**Selecting from crystals that contain zirconium by mean nearest-neighbour distance**

Using BEEF-vdW in VASP 6.6.1, the mean nearest-neighbour distance is calculated candidate by candidate until one of the 11 crystals that contain zirconium comes within 0.0200 Å of 2.3124 Å.

Below, each candidate is shown with its mean atomic mass, which is available in advance.

| candidate | structure | mean atomic mass (u) |
|---|---|---|
| ZrHf2W3N6 | P3 | 90.31 |
| ZrTa3Si2 | Fmm2 | 115.04 |
| Zr4Si3Ge5 | Cm | 67.69 |
| Zr2HfW3N6 | P3 | 83.04 |
| Zr3HfO8 | P1 | 48.35 |
| Zr2Hf2O | P4/mmm | 111.09 |
| ZrCdCu2Te4 | Aem2 | 105.14 |
| ZrTaVN3 | P-6 | 60.86 |
| Zr3HfCN3 | Pm-3m | 63.27 |
| ZrSnO4 | Pmmn | 45.66 |
| Zr2AlB6 | R-3m | 30.48 |

Within crystals that contain zirconium, earlier results point to a larger mean nearest-neighbour distance for those with a higher mean atomic mass, in most cases. This serves as a guide in the search.

1. The first candidate is Zr3HfO8, and its mean nearest-neighbour distance comes out as 2.0899 Å.
2. With the result too low, Zr4Si3Ge5 follows, having a higher mean atomic mass of 67.69 u. It gives 2.6578 Å.
3. A linear estimate from the last two results gives a mean atomic mass of about 55.93 u. With 60.86 u, ZrTaVN3 is the closest of the remaining crystals, and it yields 2.1246 Å.
4. The last two results, joined by a straight line, point to a mean atomic mass near 63.27 u. Next is Zr3HfCN3, whose mean atomic mass of 63.27 u is the closest remaining. The result is 2.3072 Å.

Here the search is complete. This is the crystal that matches 2.3124 Å.